# Finding the strain along [0001] under uniaxial stress that gives HfB2 (P6/mmm) a chosen density

For HfB2 (P6/mmm), we search for the strain along [0001] under uniaxial stress at which the density equals 11.227 g/cm³ within 0.020 g/cm³. All runs use PBE in Quantum ESPRESSO. The set of possible settings consists of -3, -1.5, 0, +1.5 and +3 % and nothing in between.

The search begins at 0 %, which gives 11.122 g/cm³. We know that stretching a crystal usually lowers its density. With the current value too low, this points to -1.5 %, which yields 11.226 g/cm³. That is close enough to the target 11.227 g/cm³, and the search ends. It takes two runs in total.